In this exercise we search among 13 crystals of three elements for one whose effective hole mass is 0.179 mₑ within 0.030 mₑ. Each candidate is calculated in turn with LDA (VWN) in FLEUR. Before these calculations, the structures were relaxed with PBEsol, a different method.

The minimum direct gap of every candidate is already known from earlier calculations, and the values are collected in the following table.

```
candidate         structure  minimum direct gap (eV)
LuTaO4                P-4m2                     2.61
Ca2ZnN2              I4/mmm                     1.01
CsPbI3     cubic perovskite                     1.18
CsLiSe               P4/nmm                     2.32
LiBC               P6_3/mmc                     1.32
SrIF                 P4/nmm                     4.15
CsPbCl3    cubic perovskite                     1.78
HfNiGe         half-Heusler                     1.18
ScAl5N6                C2/m                     3.13
GaInN2                 P3m1                     0.37
MgCd2S3                P3m1                     1.37
GeTeO4                 Cmmm                     1.64
YAlO3      cubic perovskite                     3.39
```

To guide the choice, we use what earlier results for crystals of three elements show, namely that a larger minimum direct gap usually comes with a larger effective hole mass. We start with Ca2ZnN2, for which the calculation gives 0.766 mₑ. We are above the target and therefore move to a smaller minimum direct gap. For GaInN2, at 0.37 eV, we find 0.166 mₑ. This crystal is therefore the one we were looking for.